## Which of the crystals of space group R-3m that contain ruthenium has the wanted longitudinal speed of sound?

In this exercise, the longitudinal speed of sound of 8 crystals of space group R-3m that contain ruthenium is calculated one at a time with MACE-MPA-0 in MACE until one comes within 0.030 km/s of 5.534 km/s.

Before starting, look at the mean nearest-neighbour distance of the candidates, which earlier calculations provide:

\begin{tabular}{lr}
\hline
candidate & mean nearest-neighbour distance (Å) \\
\hline
Ta4CoRuMo2 & 2.737 \\
CuRu & 2.643 \\
NiRuSi4 & 2.380 \\
Al4NiRu & 2.485 \\
CoNi2RuSi8 & 2.350 \\
CoNiRu2 & 2.584 \\
Pt3Ru2 & 2.694 \\
V2Ir3Ru3 & 2.707 \\
\hline
\end{tabular}

In earlier results for crystals of space group R-3m that contain ruthenium, crystals with a larger mean nearest-neighbour distance mostly show a lower longitudinal speed of sound. That is the rule used here to select candidates.

The search begins with CoNi2RuSi8, whose longitudinal speed of sound is 6.596 km/s.

Since the result is too high, we pick a crystal with a larger mean nearest-neighbour distance, namely CuRu (2.643 Å), and get 5.515 km/s.

That is within the tolerance, so this crystal is the answer, found after two runs.